This search looks among 12 crystals that contain silicon for one with a transverse speed of sound of 5.1 km/s, within 0.1 km/s. Candidates are calculated one by one with LDA in Quantum ESPRESSO 7.5. For each candidate, earlier calculations provide the volume per atom. These values are given in the table.

```
candidate                  volume per atom (Å³)
RuMoSi (half-Heusler)                    15.585
SiPbO3 (cubic perovskite)                 9.910
SiGe (NiAs type)                         17.276
TiSiC2 (P3m1)                            11.212
TaSi (Cmmm)                              15.070
Cu2HgSiS4 (I-42m)                        18.218
TiSi (Cmmm)                              13.776
SiSn (Pmma)                              25.997
TiSiO4 (Cmmm)                             8.894
Mg2SiGeO6 (R3)                            9.038
SiO2 (rutile)                             7.605
CoSi2 (fluorite)                         12.225
```

Among crystals that contain silicon, a larger volume per atom mostly goes with a lower transverse speed of sound. This follows from earlier results and guides the search.

We start with TiSi, which gives 3.7 km/s. This is under the target. Next is TiSiO4, with a smaller volume per atom of 8.894 Å³. The result is 6.0 km/s. A straight line through the last two results puts the target at a volume per atom of about 10.804 Å³. Of the candidates left, TiSiC2 comes nearest, with 11.212 Å³. It gives 4.6 km/s. A straight line through the last two points suggests a volume per atom of about 10.384 Å³. The candidate left that comes nearest is SiPbO3, with 9.910 Å³. It gives 3.8 km/s. Against the rule of thumb, SiPbO3 gives a value further from the target. The volume per atom does not tell the whole story. We continue. Since the value is too low, we move to a smaller volume per atom. The candidate is Mg2SiGeO6 (9.038 Å³), which gives 5.1 km/s. The value fits the target within the tolerance. The search ends after five runs.